## Picking a crystal from crystals of three elements by its band gap

The task is to find, among 12 crystals of three elements, one whose band gap is 1.8 eV, within 0.1 eV. Candidates are calculated one after another with PBE+D3 in CP2K. Structural relaxation was done beforehand, with r2SCAN.

The mean atomic mass of each candidate is already known and listed below:

| candidate | structure | mean atomic mass (u) |
|---|---|---|
| CsRbO2 | Imm2 | 62.59 |
| NaNO3 | R3m | 17.00 |
| LiAg2Sn | Pm-3m | 85.35 |
| MgGeO3 | R32 | 28.99 |
| CdSnAs2 | I-42d | 95.24 |
| Al2InSb3 | Imm2 | 89.01 |
| SnSiO4 | Pnc2 | 35.13 |
| Ga5Sb4As | P4/mmm | 91.06 |
| Cd4SeS3 | C2/m | 78.10 |
| CuAu5Sn6 | P-3m1 | 146.72 |
| Al2InSb3 | P3m1 | 89.01 |
| K2CO3 | C2/c | 23.03 |

For crystals of three elements, earlier results show that the band gap is mostly smaller where the mean atomic mass is higher. We let this guide the search.

The first candidate is Al2InSb3 (P3m1), with a band gap of 0.7 eV.

Because the result is too low, CsRbO2 is calculated next. Its mean atomic mass of 62.59 u is lower, and it yields 1.8 eV.

This crystal meets the target, and the search ends after two runs.